For Bi5SbS9 (single layer), the question was at which biaxial strain in its plane its minimum direct gap would equal 1.348 eV, within 0.010 eV. It was answered with LAK calculations run in VASP 6.6.1. All crystal structures came from an earlier relaxation with PBE. Only 0, +1, +2 and +3 % were available as settings for the runs.

The starting point was +1 %, where the value came out as 1.535 eV. Since the result was too high and a single run did not show the direction, +3 % was tried next. The value there was 1.349 eV. The result matched the target of 1.348 eV within the tolerance, and no further runs were made.